### Which of the films that contain sulfur has the wanted ionisation energy?

In this part we want to find which of 11 films that contain sulfur has an ionisation energy of 3.77 eV, within 0.08 eV. The ionisation energy is calculated for one candidate at a time with PBEsol in the unnamed plane-wave code. For each candidate, the mean nearest-neighbour distance is known from previous calculations:

| candidate | crystal structure | film | mean nearest-neighbour distance (Å) |
|---|---|---|---|
| Zr5S2O8(101) | – | 15 Å, S at the surface | 2.1635 |
| CdS(10-10) | wurtzite | 7.1 Å | 2.4471 |
| Pb3SeS2(010) | Immm | 6.0 Å | 2.7092 |
| Ba6Sr5Pb4S15(100) | – | 11 Å, Pb at the surface | 2.9228 |
| TiCdCu2S4(100) | I-42m | 5.4 Å | 2.2098 |
| Ag2S3(100) | Fdd2 | 9.0 Å | 2.2308 |
| MgZnCd2S4(11-20) | P3m1 | 4.0 Å | 2.3504 |
| YS2(010) | C2/m | 6.4 Å | 2.4674 |
| K4HfCS6(010) | Imm2 | 11.3 Å | 2.3674 |
| SrSnS2(010) | P2_1/c | 11.7 Å | 2.6864 |
| MgCdS2(11-20) | P3m1 | 6.1 Å | 2.4169 |

Earlier results for films that contain sulfur show that those with a larger mean nearest-neighbour distance mostly have a lower ionisation energy. We used this to guide which candidate to try.

For Ag2S3(100), our first candidate, we get an ionisation energy of 5.46 eV.

The result is too high. SrSnS2(010), with a mean nearest-neighbour distance of 2.6864 Å, is a candidate with a larger mean nearest-neighbour distance, and it gives 3.82 eV.

Since this is within the tolerance of the target, we can stop here.